Among 10 crystals that contain silicon, one with an elastic constant C11 of 156.91 GPa within 10.00 GPa is sought. PET-OMat-S calculations in UPET treat one candidate at a time.

Earlier calculations provide the formation energy for all candidates, as shown here.

| candidate | structure | formation energy (eV/atom) |
|---|---|---|
| Zr2Si4Ge5C | P3m1 | 0.27 |
| VW2Si5Ge | I4mm | -0.30 |
| VNiSi | P-62m | -0.55 |
| Si9Ge | I-4 | 0.01 |
| AlFe6Si | R-3m | -0.25 |
| Al4SiC2 | R3m | 0.16 |
| CoCu2SiTe4 | I-42m | -0.02 |
| ZrFePdSi2 | I-4m2 | -0.68 |
| Ta2VMoSi8 | P4/mmm | -0.41 |
| Zn2SiSnP4 | I-4 | -0.26 |

Within crystals that contain silicon, earlier data link a higher formation energy with a lower elastic constant C11 in most cases. This guides the choice, and the rule is not applied beyond crystals that contain silicon.

Starting with Zr2Si4Ge5C, the calculated elastic constant C11 is 73.49 GPa. This is too low, so a crystal with a lower formation energy is next: Si9Ge, with 0.01 eV/atom. It gives 153.70 GPa. With this result the crystal meets the target of 156.91 GPa, after two runs in all.